Selecting one of the crystals that contain molybdenum by its formation energy

The search covers 10 crystals that contain molybdenum. The goal is a formation energy of −0.4997 eV/atom, within 0.0600 eV/atom. Each candidate is calculated in turn with PBEsol in VASP.

The candidates and their mean nearest-neighbour distances from earlier calculations are listed in the table.

```
candidate   structure  mean nearest-neighbour distance (Å)
W3Mo5N8         P-6m2                                 2.15
TaMo2          P4/mmm                                 2.74
MoTeO6           P4mm                                 1.85
Na2MoO4        spinel                                 1.95
Zr3Mo2           R-3m                                 2.74
VMoSi4           C2/m                                 2.56
CrMoC2           Pmm2                                 2.08
AlMoB            Cmcm                                 2.15
Co3Mo      Cu3Au type                                 2.50
TaMo3           Pm-3n                                 2.60
```

In crystals that contain molybdenum, mean nearest-neighbour distance and formation energy mostly rise together, according to earlier results. So a larger mean nearest-neighbour distance points to a higher formation energy. This guides the choice. The search starts with Na2MoO4. The result is −2.1168 eV/atom. The result lies below the target. Next is TaMo2, with a larger mean nearest-neighbour distance of 2.74 Å. It gives −0.1539 eV/atom. Joining the last two results with a straight line gives a target mean nearest-neighbour distance of about 2.60 Å. Next is TaMo3, the closest left at 2.60 Å. It gives 0.0779 eV/atom. TaMo3 moved the result the wrong way despite its mean nearest-neighbour distance. The mean nearest-neighbour distance does not decide everything. The search continues. The next candidate, Co3Mo, has a smaller mean nearest-neighbour distance, namely 2.50 Å, since the last result was too high. Its value is −0.0525 eV/atom. Since this exceeds the target, the search moves to a smaller mean nearest-neighbour distance. W3Mo5N8 has 2.15 Å and gives −0.5409 eV/atom. This crystal meets the target of −0.4997 eV/atom. The search stops here.